The task is to find, among 15 crystals of three elements, a crystal whose effective electron mass is 0.626 mₑ within 0.020 mₑ. Each candidate is calculated in turn with PBE+D3(BJ), using CP2K. The band gap of every candidate is already known from earlier calculations. The table lists these values.

```json
[
  {"candidate": "Si4SnC5", "structure": "P3m1", "band gap (eV)": 1.10},
  {"candidate": "Sr2NF", "structure": "R-3m", "band gap (eV)": 1.57},
  {"candidate": "K4AsF", "structure": "R-3m", "band gap (eV)": 0.42},
  {"candidate": "MgZn4O5", "structure": "R3m", "band gap (eV)": 0.94},
  {"candidate": "K2ClF", "structure": "Pma2", "band gap (eV)": 5.14},
  {"candidate": "LiAgS", "structure": "half-Heusler", "band gap (eV)": 0.60},
  {"candidate": "SrCaH4", "structure": "Pmn2_1", "band gap (eV)": 3.03},
  {"candidate": "Ga4As3P", "structure": "Cm", "band gap (eV)": 0.62},
  {"candidate": "Rb2ClF", "structure": "P4/mmm", "band gap (eV)": 4.67},
  {"candidate": "Al2SbP", "structure": "P-4m2", "band gap (eV)": 0.63},
  {"candidate": "ZnCdSe2", "structure": "P3m1", "band gap (eV)": 0.66},
  {"candidate": "Al2SbP", "structure": "R3m", "band gap (eV)": 0.41},
  {"candidate": "AlGa2As3", "structure": "C222", "band gap (eV)": 0.83},
  {"candidate": "Al4As3P", "structure": "P-4m2", "band gap (eV)": 1.41},
  {"candidate": "SnSiO4", "structure": "F222", "band gap (eV)": 2.58}
]
```

For crystals of three elements, earlier results link band gap and effective electron mass: where the band gap is larger, the effective electron mass is mostly larger. This trend guides the choice.

1. We start with Al2SbP (R3m) and obtain 0.167 mₑ.
2. Too low, so we move to a larger band gap. For SrCaH4, with 3.03 eV, the result is 0.861 mₑ.
3. A straight line through the last two results puts the target at a band gap of about 2.14 eV. Of the remaining candidates, SnSiO4 comes nearest, at 2.58 eV, and gives 0.613 mₑ.

This crystal is the one sought, and the search ends.